Which of 13 crystals that contain iridium has a longitudinal speed of sound of 5.4 km/s, within 0.1 km/s? The longitudinal speed of sound is calculated for one candidate at a time with LDA in VASP 6.6.1.

The table below lists the mean nearest-neighbour distance for each candidate. These values come from earlier calculations.

| candidate | structure | mean nearest-neighbour distance (Å) |
|---|---|---|
| AlIr | CsCl type | 2.58 |
| NiIr3 | P4/mmm | 2.59 |
| LiIn2Ir | Heusler | 2.77 |
| RhIr3O8 | Cmmm | 1.94 |
| PtIrSi2 | Pmn2_1 | 2.40 |
| Hf2AgIrSn2 | R3m | 2.68 |
| LiIr2Si | Heusler | 2.49 |
| TaMnAlIr | F-43m | 2.61 |
| IrRu | P4/mmm | 2.67 |
| IrO2 | Pa-3 | 1.98 |
| LiCoIrSi | F-43m | 2.41 |
| IrSbS | Pmn2_1 | 2.44 |
| Al2CoIr | P4/mmm | 2.48 |

The choice is guided by earlier results for crystals that contain iridium. In these, the crystals with a larger mean nearest-neighbour distance mostly have a lower longitudinal speed of sound. Starting with Hf2AgIrSn2, we obtain 4.4 km/s. This is too low, so the next candidate should have a smaller mean nearest-neighbour distance. We take PtIrSi2, whose mean nearest-neighbour distance is 2.40 Å. It gives 5.4 km/s. The value is within the tolerance. This crystal is therefore the one sought, and the search ends after two runs.